Among 13 crystals of four elements, the search looks for a band gap of 1.167 eV, within 0.090 eV. Each candidate is calculated in turn with optB88-vdW in VASP 6.6.1. The structures used here were relaxed with PBEsol in advance. The candidates and their known mean atomic masses:

```
candidate,structure,mean atomic mass (u)
Si2SnPbC2,Imm2,68
NiCuSe2S2,P2/m,57
CsK3Se2S4,Cm,54
MnCo3Ge3Pb,R3,82
SrCaZr2O6,P4/mmm,41
Al3Ga3In2N8,Pm,39
Hf2Ta3V2C7,R3m,78
Sr2ZrMoO6,P4/mmm,46
K2Ge2I3Br3,Cm,84
Al2In3SbAs4,Cm,82
CdPb3Te3Se,Pmmm,149
BaCaTi2O6,P4/mmm,37
Y2Al3Ga3N8,Pm,36
```

Guide for crystals of four elements, from earlier results: a higher mean atomic mass mostly comes with a smaller band gap.

Calculated first, Y2Al3Ga3N8 has a band gap of 2.366 eV.

That is too high, so a crystal with a higher mean atomic mass is next: Si2SnPbC2, at 68 u. It gives 0.000 eV.

The last two results, on a straight line, call for a mean atomic mass near 52 u. CsK3Se2S4 comes closest with 54 u and gives 1.147 eV.

CsK3Se2S4 meets the target with 1.147 eV, after three runs.